We want the lattice parameter a of Nb4AsP3 (Cm) at 11.9957 Å, within 0.0010 Å. Calculations with PBE in CP2K 2026.2 tell us which share of Nb replaced by Ta achieves this. We restrict the search to 0, 25, 50, 75 and 100 %, since these are the only settings at which a run is possible.

We start with 75 % and obtain 11.9925 Å.

We fall short of the target, but one point does not tell us which way to move. A second run at 100 % gives 11.9817 Å.

The value drifts the wrong way, so we switch to the other side with 25 % and obtain 12.0073 Å.

If we draw a straight line through the last two results, it hits the target near 59 %. At 50 %, the nearest setting, we obtain 11.9998 Å.

The search ends without a match. Between the neighbouring settings 50 % and 75 % the result crosses 11.9957 Å, yet both miss the tolerance. 75 % gives the nearest value, 11.9925 Å, and the crossing lies at about 64 % by linear interpolation.